Search for the strain along [001] under uniaxial stress at which Mg3ZnO4 (P4/mmm) reaches a target band gap

Which strain along [001] under uniaxial stress gives Mg3ZnO4 (P4/mmm) a band gap of 5.00 eV, within 0.02 eV? This is determined with GLLB-SC in GPAW. All calculations used structures relaxed earlier with PBE. No settings other than -3.6, -2.4, -1.2 and 0 % are available for runs.

Starting at 0 % gives 4.61 eV. Because the first run, at the end of the range, already came out too low, the search moves to the remaining side and continues with -1.2 %: 4.74 eV. The last two runs, joined by a straight line, put the target at about -3.6 %. The run at -3.6 %, nearest available, gives 5.01 eV. This is within the tolerance. The search is complete after three runs.